### Controlling the band gap of AlH3 (R-3c) through the thickness of a film with (11-20) faces

Which thickness of a film with (11-20) faces brings the band gap of AlH3 (R-3c) to 1.44 eV, within 0.06 eV, was established by successive AM05 calculations with SIESTA. The underlying structures are those obtained from an earlier relaxation with PBE. Only the settings 4.5, 6.7, 9 and 11.2 Å can be examined, as the runs are restricted to these values.

The first calculation, at 4.5 Å, gives 2.76 eV.

With the first run placed at one end of the range of settings and its result too high, the remaining candidates all lay on one side, and the following run, at 6.7 Å, gave 2.02 eV.

A further step in the same direction, to 9 Å, yields 1.71 eV.

The last step went in the right direction but not far enough, so the next calculation is made further on, at 11.2 Å. It gives 1.47 eV.

That result falls within the tolerance, which brought the search to an end.